Suppose an electron affinity of 4.6 eV is required, within 0.1 eV. Which of 12 films that contain oxygen provides it? We calculate candidates one at a time, using VASP with PBE+D4. The crystal structures used here had previously been relaxed with PBE.

Earlier calculations give the following values of band gap for the candidates.

```
candidate         crystal structure                   film  band gap (eV)
ZnO(10-10)                 wurtzite                  8.5 Å           1.03
InHO2(100)                   Pmn2_1                 10.0 Å           1.51
La2O3(0001)                   P-3m1                 18.5 Å           3.96
Ag2O3(010)                     Fdd2                 12.9 Å           0.21
BaSrO2(110)                  P4/mmm                 10.9 Å           1.92
MgSiO3(100)                    C2/m                 18.8 Å           4.38
SiO2(001)                         –  9 Å, O at the surface           3.52
Al2CuAgO4(11-20)              P-6m2                  4.4 Å           0.96
CsClO4(001)                   F-43m                 16.2 Å           5.20
Al2O3(100)                     C2/m                  5.8 Å           4.23
Ga2O3(100)                     C2/m                 18.2 Å           1.98
Mg2ZnO3(010)                   Immm                  4.3 Å           2.24
```

To guide the choice, we use a trend from earlier results for films that contain oxygen: those with a larger band gap mostly have a smaller electron affinity.

Starting with Ga2O3(100), the calculation gives an electron affinity of 5.0 eV. Too high, then. Next is SiO2(001), whose band gap of 3.52 eV is larger, and it yields 4.6 eV. Here we have found the crystal in question, and no further run is needed.